Locating the strain along [110] under uniaxial stress at which ZrO2 (P4_2/nmc) attains a required density

To identify the strain along [110] under uniaxial stress giving a density of 6.090 g/cm³ (tolerance 0.004 g/cm³) for ZrO2 (P4_2/nmc), we performed PBEsol calculations in Quantum ESPRESSO at several settings. Runs are available at -0.75, 0, +0.75 and +1.5 % and at no other settings.

At 0 %, the calculated value is 6.149 g/cm³. Because stretching a crystal usually lowers its density, a result that is too high points towards +0.75 %. The calculation at that setting gives 6.122 g/cm³. From the last two runs, a linear estimate puts the target at approximately +1.64 %. At +1.5 %, the closest available setting, the value is 6.093 g/cm³. With the target of 6.090 g/cm³ now matched within the tolerance, the search ends after three runs.